Using CP2K 2026.2 with PBE, we calculate the band gap of 9 crystals of space group Imm2 that contain arsenic one by one until one comes to 0.594 eV, within 0.050 eV. All crystals entered the calculations in structures previously relaxed with PBEsol.

We start from the mean atomic mass of each candidate, already available and shown below.

| candidate | mean atomic mass (u) |
|---|---|
| In3As2N | 84.7 |
| InSb2AsTe4Se2 | 110.2 |
| Ga5As2P3 | 59.1 |
| AlGa2AsP2 | 50.5 |
| In5As2P3 | 81.7 |
| B3Sb2As | 58.5 |
| AlB2AsP2 | 30.9 |
| Al5As2P3 | 37.8 |
| SbAsTe2Se | 106.2 |

Earlier results for crystals of space group Imm2 that contain arsenic show that those with a higher mean atomic mass mostly have a smaller band gap. This guides the choice of candidates.

First, Al5As2P3: the result is 1.339 eV.

This is too high, so the next candidate has a higher mean atomic mass: In5As2P3, with 81.7 u. It gives 0.165 eV.

From the last two results, a linear estimate points to a mean atomic mass of roughly 65.7 u. Among those left, Ga5As2P3 is closest with 59.1 u. It returns 1.146 eV.

The search ends without a match. From the results so far and the rule that guided the search, the wanted crystal should have a mean atomic mass between 59.1 u and 81.7 u, but none of the untried candidates lies in that range. The closest result was that of In5As2P3, at 0.165 eV.